Among 10 sheets that contain indium, we search for one with a band gap of 1.9 eV, within 0.1 eV, calculating each candidate in turn with PBEsol in the unnamed plane-wave code. From earlier calculations, the mean nearest-neighbour distance of each candidate is known. The values are as follows.

| candidate | mean nearest-neighbour distance (Å) |
|---|---|
| Ga3In3Te3Se2S | 2.5780 |
| InBiSe3 | 2.7810 |
| In2TeSeS | 2.7000 |
| In2Bi2Te5Se | 2.9244 |
| InBiS3 | 2.6561 |
| GaIn3S4 | 2.4417 |
| InSe | 2.6399 |
| Sc2In2Te5Se | 2.8085 |
| InBiTe3 | 2.9860 |
| In6Te2Se3S | 2.6364 |

Among sheets that contain indium, a larger mean nearest-neighbour distance mostly goes with a smaller band gap, according to earlier results. The search uses this to pick its next candidate.

First up is Sc2In2Te5Se, yielding 0.2 eV.

That is too low, so we pick a crystal with a smaller mean nearest-neighbour distance: Ga3In3Te3Se2S, with 2.5780 Å. It gives 0.3 eV.

Since the value lies below the target, we choose GaIn3S4 for its smaller mean nearest-neighbour distance, 2.4417 Å. Its result is 1.9 eV.

This crystal fits the target, and the search finishes after three runs.